### Selection of a crystal with a chosen bulk modulus from crystals that contain cadmium

The goal is a crystal with a bulk modulus of 60.0 GPa, within 1.0 GPa, from among 11 crystals that contain cadmium. Each candidate is computed separately using PET-OMat-S in UPET.

For each candidate, the volume per atom is already available from previous calculations.

| candidate | structure | volume per atom (Å³) |
|---|---|---|
| Na2Cd3Te4 | P-43m | 35.6 |
| ZnCd2HgS4 | Pc | 24.7 |
| Zn2CdHgTe4 | I-4 | 32.9 |
| MnCdSe2 | R3m | 27.8 |
| Mg3CdSe2S2 | Cmm2 | 25.7 |
| MgZnCd2Te4 | Amm2 | 34.1 |
| CdPbTe2 | R-3m | 32.0 |
| Cd2GeSnAs4 | Aem2 | 28.2 |
| Zn3CdHgTe5 | Cm | 32.2 |
| CdSe | NiAs type | 24.1 |
| Cd4Co3 | C2/m | 17.1 |

Previous results for crystals that contain cadmium relate the two properties. Those with a larger volume per atom mostly have a lower bulk modulus, and this directs the choice.

CdPbTe2 is calculated first and gives a bulk modulus of 40.6 GPa. A value below the target calls for a smaller volume per atom. The choice is ZnCd2HgS4, whose volume per atom is 24.7 Å³, and its result is 54.9 GPa. Joining the last two results by a straight line gives a volume per atom of about 22.1 Å³ for the target. CdSe, whose volume per atom is 24.1 Å³, is the nearest remaining choice and gives 60.4 GPa. This crystal fulfils the condition. The search ends after three runs.